We want the biaxial strain in the (0001) plane that brings the maximum atomic spin moment of Mn3Fe2Pt (P-3m1) to 2.51 μB, with a tolerance of 0.01 μB. To find it, we run calculations with PBEsol in GPAW 26.7.0 at several settings. Only the settings -3.6, -2.4, -1.2 and 0 % are open to us, so we work with these.

As a starting point we take 0 %, which gives 2.59 μB. We began at one end of the range and got a value above the target. The search can only continue in one direction now. Trying -2.4 % gives 2.53 μB. Using a linear estimate through the last two points gives about -3.2 %. The nearest setting is -3.6 %, and there the value is 2.50 μB. The result falls within the tolerance, so the search is finished after three runs.